The question was at which thickness of a film with (001) faces the band gap of BeO (P4_2/mnm) reaches 4.79 eV, within 0.04 eV. I answered it with PBEsol calculations in Quantum ESPRESSO. Runs are possible at 4, 6.7, 9.4 and 12.1 Å and at no setting in between.

The run at 12.1 Å came first, with 5.53 eV. After the first result came back too high at an end of the range, the search could only go one way. 6.7 Å was next in line and returned 5.31 eV. Moving further in the same direction, to 4 Å, gave 4.81 eV. Since that falls inside the tolerance, no further runs were needed. In total it took three runs.